# A crystal of specified mean nearest-neighbour distance from crystals of space group P-4m2

Among 13 crystals of space group P-4m2, one with a mean nearest-neighbour distance of 1.886 Å, within 0.030 Å, is sought. Candidates are calculated one at a time with SCAN in VASP. The mean atomic mass of each candidate is already known:

| candidate | mean atomic mass (u) |
|---|---|
| ZnCdTe2 | 108.2 |
| AlB3N4 | 14.4 |
| ScGaN2 | 35.7 |
| ScAlN2 | 25.0 |
| InAlN2 | 42.5 |
| YNbO4 | 41.0 |
| SiGe2Sn | 73.0 |
| GaIn5N6 | 60.7 |
| Y2Pt2GeSn | 126.6 |
| Cd2SeS | 84.0 |
| Ga2AsN | 57.1 |
| GaAl3N4 | 25.8 |
| HgCdSe2 | 117.7 |

The choice is guided by earlier results for crystals of space group P-4m2: where the mean atomic mass is higher, the mean nearest-neighbour distance is mostly larger as well.

For Ga2AsN, the first candidate, the mean nearest-neighbour distance is 2.139 Å.

To bring the value down, ScGaN2 with a lower mean atomic mass (35.7 u) is calculated next: 2.010 Å.

By a straight line through the last two results, the target lies at a mean atomic mass of about 15.1 u. AlB3N4 (14.4 u) is nearest and yields 1.624 Å.

A straight line through the last two points calls for a mean atomic mass of about 28.9 u. GaAl3N4, whose mean atomic mass is 25.8 u, comes nearest and gives 1.896 Å.

This crystal meets the target 1.886 Å within the tolerance and ends the search after four runs.